A value of the biaxial strain in the (001) plane is sought for which NaAlH4 (I4_1/a) has a volume per atom of 10.91 Å³, within 0.03 Å³. The volume per atom is calculated with PBE using VASP. Calculations are available only at the settings -4.5, -3, -1.5 and 0 %.

At -1.5 %, a value of 11.33 Å³ is obtained. A value that is too high has been obtained up to this point. Given that stretching a crystal usually gives it more volume, the next run is made at -4.5 %. The result is 10.89 Å³. With this result inside the tolerance, the search is complete after two runs. Interpolating between the runs, a value of exactly 10.91 Å³ is expected at about -4.36 %.